Tuning of Mn6NiPtN2 (P4/mmm) toward a target density of states near the Fermi level by means of the biaxial strain in the (001) plane

Runs at different values of the biaxial strain in the (001) plane were performed with r2SCAN+rVV10 in the unnamed code in order to bring the density of states near the Fermi level of Mn6NiPtN2 (P4/mmm) to 1.210 states/eV per atom, within 0.006 states/eV per atom. Runs are possible at -2.4, -1.2, 0, +1.2 and +2.4 % only, and no other settings were considered.

At 0 %, a value of 1.176 states/eV per atom is obtained. This value is too low. Since a single run does not show in which direction the setting must be changed, a second calculation is performed at -1.2 %, which gives 1.154 states/eV per atom. Assuming a linear dependence between the last two points, the target would be reached at about +1.9 %. At +2.4 %, the nearest setting available, 1.255 states/eV per atom is obtained. The straight line through the two latest values crosses the target at roughly +0.8 %. Accordingly, +1.2 % is chosen as the nearest available setting, and 1.209 states/eV per atom is obtained. The value of 1.209 states/eV per atom at +1.2 % lies within the tolerance, so the search is concluded after four runs.